We ask at which biaxial strain in the (010) plane the volume per atom of NaLi7O4 (Cm) reaches 9.08 Å³, within 0.01 Å³. We answer this with PBEsol calculations in VASP. Calculations are available only at -0.5, 0, +0.5 and +1 %.

The first run, at 0 %, gives 8.95 Å³. The result to date is too low. The next step follows from the fact that stretching a crystal usually gives it more volume. Setting +0.5 % gives 9.01 Å³. We draw a straight line through the last two results. It reaches the target at about +1.08 %. At +1 %, the nearest option, we obtain 9.08 Å³. This is within the tolerance, so no further run is needed.

A complete list of runs, in order of execution, follows.

```
strain (%)	volume per atom (Å³)
0	8.95
0.5	9.01
1	9.08
```